Using MACE-MPA-0 in MACE, we calculate the volume per atom of 15 crystals that contain sulfur one after the other until one of them comes within 0.400 Å³ of 17.681 Å³. The mean atomic mass is known beforehand for all candidates and is given in the following table.

| candidate | mean atomic mass (u) |
|---|---|
| HgPbSeS (P4/mmm) | 130 |
| Ga4SiGeS2 (I-4) | 55 |
| CeAsS (P4/nmm) | 82 |
| MgCdSeS (P3m1) | 62 |
| InS (rock salt) | 73 |
| ZrTiSe3S (Amm2) | 68 |
| ZrHf2S6 (P-3m1) | 71 |
| LiGdSO (P4/nmm) | 53 |
| MnZnS2 (P3m1) | 46 |
| Cs2Y2Hg2SeS5 (Amm2) | 90 |
| NbFeS4 (Cmmm) | 46 |
| K3Nb2Ag6PS12 (I222) | 57 |
| Sn3PbS4 (Pm-3m) | 86 |
| BaHfS3 (P6_3/mmc) | 82 |
| Zn5TeSeS3 (Imm2) | 63 |

Earlier results suggest a useful rule for crystals that contain sulfur: those with a higher mean atomic mass mostly have a larger volume per atom. The search followed this rule.

Our first candidate, Zn5TeSeS3, gives a volume per atom of 22.615 Å³.

Since the value is too high, the next choice is NbFeS4, with a lower mean atomic mass of 46 u. Its result is 17.727 Å³.

This crystal is the one the search was after. Finding it took two runs in total.